# Setting the density of W3Mo5N8 (P-6m2) through the pressure

Take W3Mo5N8 (P-6m2). We change its pressure until the density is 11.95 g/cm³, within 0.02 g/cm³. The calculations are MACE-MPA-0, done in MACE 0.3.16. Nothing between the listed points is computed. The available settings are 0, 5, 10 and 20 GPa.

The first run is at 10 GPa. It gives 12.21 g/cm³. The value came out too high. What we know is that pressure raises the density. So 5 GPa is the sensible next step. It gives 12.09 g/cm³.

A linear estimate from the last two points puts the target near -0.8 GPa. We run at 0 GPa, the closest available setting. That gives 11.96 g/cm³. This meets the target 11.95 g/cm³ within the tolerance. No more runs are needed.

The table below lists every run described so far. They appear in the order in which they were done.

```
pressure (GPa)	density (g/cm³)
10	12.21
5	12.09
0	11.96
```